# Exercise: matching an effective hole mass within a set of crystals that contain oxygen

We are given 10 crystals that contain oxygen and need one with an effective hole mass of 0.40 mₑ, to within 0.05 mₑ. Candidates are calculated one by one using r2SCAN in the unnamed plane-wave code.

Earlier calculations give the following values of band gap for the candidates.

```
candidate,structure,band gap (eV)
TiSiO4,Cmmm,1.5
Bi4TeSeO4,Cmmm,0.5
LiAlO2,R-3m,7.5
ZrMoH2O6,R-3,1.8
CuAg3SO,R3m,0.9
ScAgO2,R-3m,2.5
Ca2ZnWO6,I4/m,3.4
ZnIn2SnO6,R3,1.9
BaSr3Sb2O,I4mm,1.2
Ga2MoO6,P4_2/mnm,1.0
```

Earlier results for crystals that contain oxygen show that those with a larger band gap mostly have a larger effective hole mass. This guides the choice of the next candidate. A first calculation on ZrMoH2O6 returns 0.73 mₑ. To bring the result down, the search picks a crystal with a smaller band gap: CuAg3SO (0.9 eV). It gives 0.46 mₑ. Drawing a straight line through the last two points suggests a band gap of roughly 0.7 eV. We take Bi4TeSeO4, with 0.5 eV, and obtain 0.43 mₑ. With this crystal the search ends after three runs.